## A target elastic constant C33 among crystals of space group P6_3/mcm

The task is to pick, from 12 crystals of space group P6_3/mcm, one with an elastic constant C33 of 327 GPa, allowing 20 GPa either way. The elastic constant C33 of each candidate is calculated with MACE-MPA-0 in MACE, one at a time. For each candidate, the volume per atom is known from previous calculations. These values are collected here.

```
candidate  volume per atom (Å³)
Nb5C6                      12.1
Hf3W2Si3                   16.4
Zr3Mo2Si3                  17.0
Hf3Ta2Al3                  18.7
Ta3SnTe6                   29.6
Zr5Bi3P                    22.1
Sc5PtSb3                   21.7
Sc5CoSb3                   21.3
Li2CS3                     16.0
Ba6GaN5                    25.4
Ti3W2Si3                   15.3
Ti3V2Ge3                   15.2
```

Among crystals of space group P6_3/mcm, earlier results show that the elastic constant C33 is mostly lower when the volume per atom is larger. This guided which candidate we tried. The first candidate is Ba6GaN5, and its elastic constant C33 comes out as 86 GPa. We need to bring the value up, so the next crystal should have a smaller volume per atom. We pick Hf3Ta2Al3 (18.7 Å³) and get 242 GPa. From a linear estimate based on the last two results, a volume per atom of about 15.0 Å³ should reach the target. The best match left is Ti3V2Ge3, at 15.2 Å³, which gives 319 GPa. That matches the target of 327 GPa, and so this crystal is the one sought. The search took three runs in total.